Using GPAW with r2SCAN, several runs were made to find the pressure at which PtSn2Se2S4 (P3m1) has a band gap of 0.370 eV, allowing a difference of 0.010 eV. The crystal structures used here had been relaxed beforehand with a different method, PBE+D3(BJ). Only a fixed set of settings is available for the runs, namely 0, 1, 2 and 3 GPa.

The value at 1 GPa, the first setting tried, is 0.281 eV. This is too low, and one run alone does not show which way to go, so a second run is made at 2 GPa. It gives 0.216 eV. A linear estimate from the last two runs gives about -0.4 GPa. The next run is therefore made at 0 GPa, the nearest available setting, and gives 0.368 eV. This meets the target of 0.370 eV within the tolerance, and the search ends.